This search asks which of 15 crystals that contain sulfur reaches a maximum zone-centre phonon frequency without LO shift of 535.37 cm⁻¹, within 9.00 cm⁻¹. We use r2SCAN in GPAW and calculate one candidate at a time.

We do not need to calculate the mean atomic mass, because it is already known for all candidates, and the table lists it.

| candidate | structure | mean atomic mass (u) |
|---|---|---|
| Cd3Se2S | I-4m2 | 87.87 |
| ZnHgTeS | P3m1 | 106.41 |
| ZnHg3TeSe2S | Amm2 | 123.09 |
| KNa2PS4 | I-42m | 30.54 |
| CaAl2S4 | spinel | 31.75 |
| Rh2S3 | R-3c | 60.40 |
| Ag3SI | R3 | 96.51 |
| ScS | rock salt | 38.51 |
| TlBiS2 | R-3m | 119.37 |
| Pb4TeSeS2 | P3m1 | 137.44 |
| HgPbSeS | P3m1 | 129.71 |
| YTlS2 | R-3m | 89.35 |
| NaCuS | P4/nmm | 39.53 |
| HgS | rock salt | 116.33 |
| ScCuTeS | Pmm2 | 67.04 |

Earlier results for crystals that contain sulfur show that those with a higher mean atomic mass mostly have a lower maximum zone-centre phonon frequency without LO shift. We used this to guide our choice of candidates.

The calculation for HgS, the first candidate, gives 123.71 cm⁻¹.

That lies below the target, so we move to KNa2PS4, which has a lower mean atomic mass of 30.54 u. The calculation gives 535.34 cm⁻¹.

This crystal is therefore the one we set out to find, with 535.37 cm⁻¹ as the target, and no further candidates needed checking.